Band gap of GaAs (wurtzite) as a function of thickness of a film with (10-10) faces

The target is a band gap of 1.67 eV for GaAs (wurtzite), within 0.02 eV. To find the thickness of a film with (10-10) faces that gives it, runs with HSE06@PBE in GPAW 26.7.0 were made. With LDA, the crystal structures had been relaxed prior to the calculations reported here. Runs are restricted to 3.4, 6.9, 10.3 and 13.7 Å, and no intermediate settings can be computed.

With the first setting, 6.9 Å, the value is 1.76 eV.

Since the value is too high and the direction is not yet known, a second run follows at 10.3 Å, giving 1.67 eV. Since the result falls within the tolerance of the target, the search ends.